Share of V replaced by Cr needed to reach a target volume per atom in V (bcc)

For V (bcc), the question is which share of V replaced by Cr gives a volume per atom of 11.1 Å³, within 0.1 Å³. Calculations with PBEsol, run in Quantum ESPRESSO, are used to answer it. The runs were limited to 0, 25, 50, 75 and 100 %, and any answer has to be chosen from among these settings.

The search starts at 25 %, and the value there is 12.4 Å³. That lies too high. To learn which way the value moves, a second run is made at 50 %. It gives 11.9 Å³.

A straight line through the last two runs reaches the target at about 90 %. The nearest available setting is 100 %, which gives 11.1 Å³. This meets the target within the tolerance, and the search stops after three runs.